# Finding a wanted band gap among crystals of space group P1

Which of 11 crystals of space group P1 has a band gap of 0.76 eV, within 0.10 eV? Each candidate is calculated in turn. The calculations use PBE in Quantum ESPRESSO 7.5. Before these calculations, the structures had been relaxed with PBEsol. The table below gives the known mean atomic mass of each candidate.

| candidate | mean atomic mass (u) |
|---|---|
| AlGaIn2Te6 | 109.19 |
| ZrW3O8 | 64.23 |
| YScAl2N4 | 30.48 |
| Mg4Si2GeSnO12 | 26.84 |
| ZrCdAu6SeS5 | 116.05 |
| Ga2CdSe4 | 81.11 |
| TeSe5 | 87.08 |
| In10SbAs6P3 | 90.62 |
| MgZn3Hg2Se6 | 91.29 |
| MgHgSi2S5O | 45.74 |
| ZrHf3O8 | 62.89 |

Earlier results for crystals of space group P1 show a trend. Those with a higher mean atomic mass mostly have a smaller band gap. This guides the choice. The rule applies only to crystals of space group P1. The search starts with In10SbAs6P3. The result is 0.00 eV. The result is too low. Next comes ZrW3O8, with a lower mean atomic mass of 64.23 u. Its value is 0.00 eV. The result is below the target. So a crystal with a lower mean atomic mass comes next: MgHgSi2S5O, at 45.74 u. It yields 0.79 eV. It matches the target of 0.76 eV. The search stops after three runs.